**A target surface energy among films that contain indium**

The question is which of 12 films that contain indium has a surface energy of 0.13 J/m², within 0.03 J/m². I calculated the surface energy with PBEsol in VASP 6.6.1, one candidate at a time. Earlier calculations give the following mean nearest-neighbour distance for the candidates:

| candidate | crystal structure | film | mean nearest-neighbour distance (Å) |
|---|---|---|---|
| Ga2InP3(110) | Cmc2_1 | 3.9 Å | 2.320 |
| In5As4P(11-20) | R3m | 8.6 Å | 2.593 |
| LaInRh2Sb(100) | I4mm | 4.4 Å | 2.581 |
| InI(010) | Cmcm | 18.7 Å | 3.197 |
| ScInO3(11-20) | R3m | 6.8 Å | 2.017 |
| AlGa2In2As5(11-20) | R3m | 8.3 Å | 2.492 |
| Sc2Al3InN6(10-10) | P31m | 9.8 Å | 1.913 |
| GaIn2(010) | Fmmm | 4.8 Å | 3.007 |
| AlGaIn2O6(11-20) | R-3 | 10.5 Å | 1.931 |
| In2AsP(110) | I-42d | 4.2 Å | 2.518 |
| InCuO2(10-10) | R-3m | 5.7 Å | 1.860 |
| AlIn4P5(11-20) | R3m | 6.1 Å | 2.471 |

For films that contain indium, earlier results suggest that those with a larger mean nearest-neighbour distance mostly have a lower surface energy. That helps narrow down which candidate to try.

Starting with AlGaIn2O6(11-20), the calculated surface energy is 1.03 J/m². Too high. Moving to a larger mean nearest-neighbour distance, the next candidate is GaIn2(010) (3.007 Å), which gives 0.53 J/m². Since the result is above the target, I picked a crystal with a larger mean nearest-neighbour distance, InI(010) with 3.197 Å, and got 0.14 J/m². This crystal fits 0.13 J/m², which means the search is over after three runs.